The question here is which of 12 crystals that contain gallium has an elastic constant C13 of 37.7 GPa, within 2.0 GPa. We calculate the elastic constant C13 for one candidate at a time, using PET-OMAD-S in UPET 0.3.1. The candidates and their formation energy, as known from earlier calculations, are these:

```
candidate	formation energy (eV/atom)
Al2GaPN2 (P3m1)	-0.6398
GaInBi2 (P3m1)	0.0715
GaAgSiSe4 (I-4)	-0.4179
LiGaC (P6_3/mmc)	0.2364
GaIn2Te3 (P-3m1)	-0.2708
Y4GaPd4Bi (P4/m)	-0.8904
Ga5SbN4 (I-4m2)	-0.3326
GaP (wurtzite)	-0.3967
ZnGa4As4S (R3m)	-0.3937
Ga2BP3 (P3m1)	-0.2046
GaAlP2 (P3m1)	-0.4780
ScAlGa4N6 (P3m1)	-0.9149
```

In crystals that contain gallium, as earlier results show, the elastic constant C13 mostly decreases as the formation energy becomes higher. This served as our guide in the search.

1. The first candidate is LiGaC, and its elastic constant C13 comes out as -2.3 GPa.
2. The last result falls short, so we go to GaIn2Te3, where the formation energy is lower (-0.2708 eV/atom). The calculation gives 36.6 GPa.

That matches the target of 37.7 GPa, and the search stops after two runs.